# Finding the pressure that gives AlGa2N3 (P3m1) a target minimum direct gap

At what pressure does AlGa2N3 (P3m1) reach a minimum direct gap of 2.521 eV, to within 0.020 eV? Calculations with PBE in CP2K 2026.2 can settle this. Before these calculations, the structures had been relaxed with a different method, PBEsol. The choice is limited to 0, 4, 8, 12 and 16 GPa, so any answer has to be one of those.

Starting at 16 GPa, the run gives 2.844 eV. Too high on the first try, and that try was already at one end of the range. So the remaining candidates all lie on one side, and the next run uses 8 GPa, giving 2.632 eV.

A straight line through the last two runs reaches the target at about 3.8 GPa. The nearest available setting is 4 GPa, which gives 2.513 eV. 4 GPa is the answer, with 2.513 eV, reached in three runs.